**TiB2 (P6/mmm): setting the linear thermal expansion coefficient at 300 K by share of Ti replaced by Sc**

Calculations with PBEsol, run in VASP 6.6.1, are used to find the share of Ti replaced by Sc at which TiB2 (P6/mmm) has a linear thermal expansion coefficient at 300 K of 5.56 ×10⁻⁶/K to within 0.05 ×10⁻⁶/K. Calculations are restricted to 0, 33.3, 66.7 and 100 %, with no values in between.

The first run, at 0 %, gives 4.63 ×10⁻⁶/K. Because the opening run sat at an extreme of the range and fell short, the search can move in one direction only. 66.7 % is next and yields 5.36 ×10⁻⁶/K. The straight line through the two most recent runs meets the target at about 85 %. At 100 %, the nearest setting, the result is 5.59 ×10⁻⁶/K. The result is close enough to the target, and no further runs are needed.

The complete set of runs, listed in the order performed, is as follows.

| share replaced (%) | linear thermal expansion at 300 K (×10⁻⁶/K) |
|---|---|
| 0 | 4.63 |
| 66.7 | 5.36 |
| 100 | 5.59 |